For CaF2 (fluorite), the biaxial strain in the (111) plane is to be found at which the density comes to 3.21 g/cm³ ± 0.01 g/cm³. Each setting is calculated with PBEsol in VASP 6.6.1. Within this protocol, a run can be made at each of -1, 0, +1 and +2 %, and at no setting outside this list.

At 0 %, the starting point, the calculation gives 3.25 g/cm³. The present result is too high, and stretching a crystal usually lowers its density. This points to +1 % as the next setting. There the value comes out at 3.21 g/cm³. That is within the tolerance, and no further run is needed.